Here the candidates are 15 crystals that contain boron, and the target is a minimum direct gap of 8.8 eV within 0.3 eV. We compute it with optB88-vdW in SIESTA 5.4.2 for one crystal at a time.

From earlier calculations we have the following values of volume per atom for the candidates.

| candidate | volume per atom (Å³) |
|---|---|
| B2PN (P-4m2) | 8.95 |
| BN (P-6m2) | 8.82 |
| BP (zinc blende) | 12.15 |
| Ga3InB2N6 (P3m1) | 10.59 |
| B6AsP5 (Cm) | 12.48 |
| AlB2N3 (Fmm2) | 10.11 |
| InBSbP (R3m) | 22.78 |
| BAs (zinc blende) | 14.38 |
| AlBN2 (P-6m2) | 11.27 |
| GaBPN (P3m1) | 12.23 |
| BN (rock salt) | 5.49 |
| BAs (wurtzite) | 14.35 |
| BN (zinc blende) | 6.04 |
| BPO4 (P3_121) | 9.50 |
| B7Sb3P4 (R3m) | 14.97 |

For crystals that contain boron, earlier results suggest a simple rule: a larger volume per atom usually means a smaller minimum direct gap. We let this rule steer the search. Our first candidate, B6AsP5, gives 1.4 eV. As the value falls short of the target, the next candidate is chosen with a smaller volume per atom. This is BN (zinc blende) (6.04 Å³), which yields 8.9 eV. That makes it the crystal we set out to find.